The task is to find, among 14 crystals that contain arsenic, a crystal with a band gap of 2.40 eV to within 0.10 eV. Each candidate is calculated in turn with PBE0@PBE in GPAW 26.7.0. The calculations start from structures that had already been relaxed with PBE.

The mean atomic mass is already known for every candidate and is listed in the table below.

```
candidate,mean atomic mass (u)
AuSn2AsO6 (Pmm2),60.53
Cd2As2O7 (C2/m),44.24
Al3SbAs2O12 (C2),30.25
AlGaSbAs (R3m),73.35
K2Ca2AsP (P4mm),44.04
AlGa4As5 (I-4),68.05
AlGa5As3P3 (Pm),57.77
B4SbAs2P (Pmm2),43.23
AlIn2As2P (Cm),72.91
K4ZnAsP (R3m),46.81
Al2Ga4AsP2N3 (C2),42.65
Ga3SbAsP (Cm),72.80
AlGa3AsP3 (Amm2),50.50
Al2Ga3InAs6 (Cm),68.96
```

The choice of candidates was guided by earlier results for crystals that contain arsenic, in which a higher mean atomic mass mostly came with a smaller band gap.

The first candidate is AlIn2As2P, whose band gap comes out as 1.73 eV. Since the result lies below the target, we turn to a crystal with a lower mean atomic mass, namely AlGa4As5 (68.05 u), which yields 1.74 eV. With the result too low, the search moves to AuSn2AsO6, whose mean atomic mass of 60.53 u is lower, and obtains 2.00 eV. The straight line through the last two points reaches the target at a mean atomic mass near 48.96 u, and AlGa3AsP3, whose mean atomic mass of 50.50 u is closest among those left, yields 2.71 eV. A straight line through the last two results puts the target at a mean atomic mass of about 54.88 u. Of the remaining candidates, AlGa5As3P3 comes closest (57.77 u), and it gives 2.43 eV. Since this result lies within the tolerance, the crystal is the one sought, and no further candidates were needed.